Locating the strain along [001] under uniaxial stress at which RbKNb2O6 (P4/mmm) attains a required density

To identify the strain along [001] under uniaxial stress giving a density of 5.21 g/cm³ (tolerance 0.01 g/cm³) for RbKNb2O6 (P4/mmm), we performed PBEsol calculations in the unnamed code at several settings. Runs are available at -1.6, -0.8, 0, +0.8 and +1.6 % and at no other settings.

A calculation at -1.6 % gives a value of 5.30 g/cm³. Because stretching a crystal usually lowers its density, a result that is too high points towards -0.8 %. The calculation at that setting gives 5.27 g/cm³. From the last two runs, a linear estimate puts the target at approximately +0.80 %. At +0.8 %, the closest available setting, the value is 5.22 g/cm³. This lies within the tolerance, and the search ends here.

The following table gives every run mentioned above, in the sequence in which the runs were carried out.

<table>
<tr><th>strain (%)</th><th>density (g/cm³)</th></tr>
<tr><td>-1.6</td><td>5.30</td></tr>
<tr><td>-0.8</td><td>5.27</td></tr>
<tr><td>0.8</td><td>5.22</td></tr>
</table>